Searching among crystals that contain hafnium for a given bulk modulus

Task: among 10 crystals that contain hafnium, find one with a bulk modulus of 259 GPa ± 8 GPa. Each candidate is calculated separately with PET-OMAD-S in UPET 0.3.1. Earlier calculations give the following formation energies for the candidates.

```
candidate,structure,formation energy (eV/atom)
HfTiB2,R-3m,-0.3618
Hf3NbB8,P6/mmm,-0.9924
Hf2Ta5N7,C2/m,-1.3378
HfHg2Se4,I-4,-0.5065
HfTi7S8,P-6m2,-1.6500
Zr5Hf,P6/mmm,-0.0181
HfNb3B8,P6/mmm,-0.8593
HfMoN2,P4/mmm,-1.1071
Hf3Ti3Mo2N4,C2,-1.1818
Hf2Ti2VN5,R-3m,-1.7620
```

In earlier results for crystals that contain hafnium, formation energies and bulk moduli mostly move in opposite directions: a higher formation energy, a lower bulk modulus. The selection follows this trend. The first candidate is Hf3NbB8, with a bulk modulus of 230 GPa. The value falls short of the target, so the next candidate has a lower formation energy. Hf3Ti3Mo2N4, at -1.1818 eV/atom, gives 186 GPa. Hf3Ti3Mo2N4 breaks the rule of thumb: its result lies further from the target, so more than the formation energy plays a part. Since that is too low, HfTi7S8, with a lower formation energy of -1.6500 eV/atom, is next. Result: 142 GPa. Against the rule of thumb, the value for HfTi7S8 is further from the target. The formation energy is clearly not the whole story. Since that is too low, Hf2Ti2VN5, with a lower formation energy of -1.7620 eV/atom, is next. Result: 263 GPa. That is the crystal sought. Search complete after four runs.